A target maximum atomic spin moment among crystals of three elements

Among 10 crystals of three elements, the task is to find a crystal whose maximum atomic spin moment is 4.04 μB to within 0.20 μB. The maximum atomic spin moment is calculated with LDA, in CP2K 2026.2, candidate by candidate. Each structure had first been relaxed with rev-vdW-DF2. Below is the density of states near the Fermi level of each candidate, taken from earlier calculations.

\begin{tabular}{lr}
\hline
candidate & DOS within 0.2 eV of the Fermi level (states/eV per atom) \\
\hline
MnNiTe2 (R3m) & 0.47 \\
CrPb2N2 (I4/mmm) & 0.85 \\
MnNiSe2 (R3m) & 0.50 \\
CrNiO4 (Amm2) & 0.83 \\
CrPCl (P-6m2) & 2.30 \\
CrPTe3 (C2/m) & 0.34 \\
MnPb2N2 (I4/mmm) & 0.25 \\
Mn2Sb2Te5 (P-3m1) & 0.16 \\
TiMnSe3 (R3m) & 0.62 \\
Fe2AsCl (P4mm) & 0.44 \\
\hline
\end{tabular}

Earlier results for crystals of three elements show that those with a higher density of states near the Fermi level mostly have a smaller maximum atomic spin moment, which guides the choice. The search starts with CrPCl, which gives 0.00 μB. The result falls short, so a lower density of states near the Fermi level is tried: CrPb2N2, at 0.85 states/eV per atom, gives 0.00 μB. Too low, so the search moves to a lower density of states near the Fermi level and takes Mn2Sb2Te5, with 0.16 states/eV per atom. The result is 4.62 μB. By a linear estimate, the target corresponds to a density of states near the Fermi level of about 0.25 states/eV per atom. Of the remaining candidates, MnPb2N2 is closest at 0.25 states/eV per atom. Its result is 3.50 μB. Search closed without a match. On the results so far and the rule guiding the search, the wanted crystal should have a density of states near the Fermi level between 0.16 states/eV per atom and 0.25 states/eV per atom, but none of the untried candidates falls within that range. The nearest result was that of MnPb2N2, at 3.50 μB.